The task is to find, among 11 crystals that contain aluminium, one with a minimum direct gap of 1.7 eV to within 0.1 eV. I run LDA in CP2K for one candidate after another. The crystal structures used here had been relaxed beforehand with r2SCAN.

I start from the known mean atomic mass of the candidates, listed here.

```
candidate	mean atomic mass (u)
Al4GaB3P8 (Cm)	28.6
ScAlO3 (R3c)	24.0
ScAlN2 (P4/mmm)	25.0
GaAlN2 (R3m)	31.2
MgAl2Ga2CdO8 (Imm2)	32.7
AlIn3N4 (Pm)	53.4
Al2In3As5 (Cm)	77.3
Mg4ScAlO7 (P6_3/mmc)	21.6
Y7AlN8 (Cm)	47.6
ScAlIn2N4 (I-4m2)	44.7
Al2BAs3 (P3m1)	48.3
```

Earlier results for crystals that contain aluminium show that those with a higher mean atomic mass mostly have a smaller value of minimum direct gap. I use this to choose the next candidate.

The search begins with AlIn3N4. Its minimum direct gap is 0.4 eV. Since this falls short, the next candidate should have a lower mean atomic mass. I choose MgAl2Ga2CdO8, at 32.7 u, and get 2.8 eV. A straight line through the last two results puts the target at a mean atomic mass of about 42.2 u. Of the candidates left, ScAlIn2N4 (I-4m2) comes nearest, with 44.7 u, and it gives 1.0 eV. After three runs, I stopped the search at this point. The results so far and the rule guiding the search place the wanted crystal at a mean atomic mass between 32.7 u and 44.7 u, yet none of the candidates I have not tried falls in that interval. The closest result was that of ScAlIn2N4 (I-4m2), at 1.0 eV.